**Crystals that contain aluminium: a search by band gap**

Which of 9 crystals that contain aluminium has a band gap of 0.68 eV, within 0.08 eV? The band gap is calculated for one candidate at a time, with PBE in VASP.

Each candidate's mean atomic mass is known in advance. It is given below.

```
candidate    structure  mean atomic mass (u)
AlCu               P-1                    45
Al6Sb2AsP3          Pm                    48
TiNbAl2Ru4      P4/mmm                    75
AlIn5N6             R3                    57
ScAl2Ga2N5          Cm                    31
ScAlN2          Pna2_1                    25
YSc2AlIn2N6         C2                    43
AlGa3SbP3         Amm2                    56
Al5InAs3N3        P3m1                    43
```

Earlier results for crystals that contain aluminium show that a higher mean atomic mass mostly goes with a smaller band gap. We use this to choose. Start with ScAl2Ga2N5. The result is 2.05 eV. That is too high. So a crystal with a higher mean atomic mass is next: Al6Sb2AsP3, with 48 u. It gives 0.73 eV. The result meets 0.68 eV. This is the crystal we sought, found after two runs.